For GeSn2C (P3m1), where does the volume per atom hit 22.96 Å³, to within 0.02 Å³, as we vary the strain along [0001] under uniaxial stress? We find out with PBE in VASP. What we have to work with is a fixed set of settings, namely -1, 0, +1 and +2 %.

First we try 0 %. That gives 22.71 Å³. What we have so far is too low. Physics helps here: stretching a crystal usually gives it more volume. Following that, the next setting is +1 %, and it gives 22.84 Å³.

From the last two runs, a straight line suggests about +1.9 %. So +2 % is next, being the nearest we have, and it comes out at 22.95 Å³. So we have hit the target of 22.96 Å³ within the tolerance, and it took three runs in total.